Tuning the volume per atom of HfTaVC3 (P3m1) by biaxial strain in the (0001) plane

The question is which biaxial strain in the (0001) plane brings the volume per atom of HfTaVC3 (P3m1) to 10.99 Å³, within 0.01 Å³. It is answered with PBE in VASP. Values are available at 0, +0.5, +1 and +1.5 %. Other settings have no entries.

We start at 0 %. This gives 10.91 Å³. The last value was too low. It is known that stretching a crystal usually gives it more volume. The next run therefore uses +0.5 %, and the result is 10.99 Å³. This matches the target of 10.99 Å³ within the tolerance. The search stops after two runs.